### Selecting from point defects in crystals that contain bismuth by substitution energy

There are 10 point defects in crystals that contain bismuth to choose from. The aim is a substitution energy of -0.7 eV, within 0.1 eV. Candidates are calculated one after the other with PBEsol in GPAW.

The change in volume per atom of each candidate is known from earlier calculations. The values are listed below.

| candidate | crystal structure | defect | change in volume (%) |
|---|---|---|---|
| Zn2BiSbO6 | R-3 | Se-doped, cell of 30 atoms | 4.864 |
| Li3Bi | P6_3/mmc | Se-doped, cell of 24 atoms | -2.624 |
| Y2NiPdBi2 | R3m | Co-doped, cell of 24 atoms | -0.061 |
| Bi2Sb2Te3Se3 | C2/m | I-doped, cell of 30 atoms | 2.502 |
| GaCu2Bi | P-6m2 | Ge-doped, cell of 32 atoms | -2.203 |
| B3BiSbAs | P3m1 | Si-doped, cell of 24 atoms | -0.688 |
| Rh2Bi | antifluorite | Ge-doped, cell of 24 atoms | -2.520 |
| ZnSnBi2O6 | R3 | As-doped, cell of 40 atoms | 0.710 |
| Na3Bi | Fm-3m | Sb-doped, cell of 32 atoms | -0.750 |
| AlGaBiAs | R3m | Pb-doped, cell of 28 atoms | 2.526 |

We draw on earlier results for point defects in crystals that contain bismuth. In these, a larger change in volume per atom usually comes with a higher substitution energy. The search is guided accordingly.

First, Ge-doped GaCu2Bi is calculated. Its substitution energy is -0.2 eV. This is too high. The next candidate should have a smaller change in volume per atom. We take Se-doped Li3Bi, with a change in volume per atom of -2.624 %. It gives -0.7 eV. This is the crystal we were looking for.